## Biaxial strain in the (100) plane required for a given density of Cu3Ag3Pt (Cmcm)

The aim is to find the biaxial strain in the (100) plane at which Cu3Ag3Pt (Cmcm) has a density of 11.314 g/cm³, within 0.006 g/cm³. The density is calculated with PET-OMat-S in UPET. The settings at which a run can be performed are -0.5, 0, +0.5 and +1 %, and no intermediate values are available.

A first calculation at 0 % gives 11.274 g/cm³.

So far the result is too low. It is known that stretching a crystal usually lowers its density. The next setting is therefore −0.5 %, and it yields 11.313 g/cm³.

That lies within the tolerance, so no further run is needed. Total: two runs.